Crystals of the CsCl type: selection by maximum zone-centre phonon frequency without LO shift

Candidates: 13 crystals of the CsCl type. Target maximum zone-centre phonon frequency without LO shift 111 cm⁻¹ ± 10 cm⁻¹. One calculation per candidate, PBE+D3(BJ), VASP 6.6.1. Candidates with their mean nearest-neighbour distance, as calculated before:

| candidate | mean nearest-neighbour distance (Å) |
|---|---|
| RbAu | 3.52 |
| CdAg | 2.88 |
| LiAu | 2.64 |
| SrMg | 3.57 |
| CsBr | 3.73 |
| SrHg | 3.42 |
| LuAu | 3.02 |
| SrCd | 3.46 |
| LiAg | 2.67 |
| SrLi | 3.60 |
| RbBr | 3.56 |
| CsH | 3.28 |
| KBr | 3.42 |

Among crystals of the CsCl type, those with a larger mean nearest-neighbour distance have mostly had a lower maximum zone-centre phonon frequency without LO shift in earlier results, so the search uses mean nearest-neighbour distance as a guide.

The first candidate, LiAg, gives 354 cm⁻¹.

Above target, so larger mean nearest-neighbour distance next: SrCd, mean nearest-neighbour distance 3.46 Å, gives 108 cm⁻¹.

That meets the target of 111 cm⁻¹, so this crystal is the one looked for. Stopped after two runs.